Thickness of a film with (001) faces required for a target mean nearest-neighbour distance in PdF2 (rutile)

The thickness of a film with (001) faces at which the mean nearest-neighbour distance of PdF2 (rutile) reaches 2.041 Å, within 0.005 Å, is sought by calculations with SevenNet-l3i5 in SevenNet 0.13.0. Only the settings 3.5, 5.2, 6.9 and 8.7 Å are available for runs.

The first run, at 3.5 Å, gives 1.968 Å.

5.2 Å was chosen next and gave 2.038 Å. It was selected because the first run, made at an extreme setting, gave a value that was too low, which leaves only the settings on one side.

This is within the tolerance, and the search ends after two runs.